### Finding the biaxial strain in the (100) plane that gives Li2TaNbO6 (C2) a chosen minimum direct gap

We want to find the biaxial strain in the (100) plane at which Li2TaNbO6 (C2) has a minimum direct gap of 3.74 eV, give or take 0.01 eV. To get there we run PBEsol calculations in VASP 6.6.1. The list of possible settings is short: -1, -0.5, 0, +0.5 and +1 %. Nothing outside that list can be run.

We begin at 0 %, which gives 3.82 eV.

The value is above the target, and one point doesn't show us the direction. A second run at +0.5 % gives 3.86 eV.

From the last two runs, a linear estimate says about -1.00 %. We go to -1 %, as close as we can get, and the result is 3.74 eV.

This result is close enough to the target of 3.74 eV, which ends the search.

Here are all the runs described above, in the order they were made.

```
strain (%)  minimum direct gap (eV)
0                              3.82
0.5                            3.86
-1                             3.74
```